To find, among 11 crystals that contain copper, the one with a mean nearest-neighbour distance of 2.90 Å, within 0.02 Å, I calculated the candidates one by one using PET-OMat-S in UPET.

I started from the known mean atomic mass of each candidate, listed in the table below.

| candidate | structure | mean atomic mass (u) |
|---|---|---|
| CuAgIr | P3m1 | 121.2 |
| Cu2GeTe3 | Imm2 | 97.1 |
| CdCu2Pb | Heusler | 111.7 |
| InCuPI | I2_12_12_1 | 84.1 |
| Cu3AuGe4 | P2/m | 84.8 |
| Al3Cu2Ag | Fmm2 | 52.7 |
| Zn2GaCuSe4 | I-42m | 72.5 |
| CoCuAg2 | Pmm2 | 84.6 |
| CuF2 | P4_2/mnm | 33.8 |
| NiCu2PtSi4 | Pm | 61.7 |
| CuAg2Au3Sn2 | Pn-3m | 138.5 |

Earlier results for crystals that contain copper show that those with a higher mean atomic mass mostly have a larger mean nearest-neighbour distance, and I used this to guide the choice.

The search began with CuF2, at 1.96 Å. That is too low, so next I took a crystal with a higher mean atomic mass: CuAg2Au3Sn2, whose mean atomic mass is 138.5 u. It gave 2.92 Å. That matches 2.90 Å, so this crystal is the one the search was after.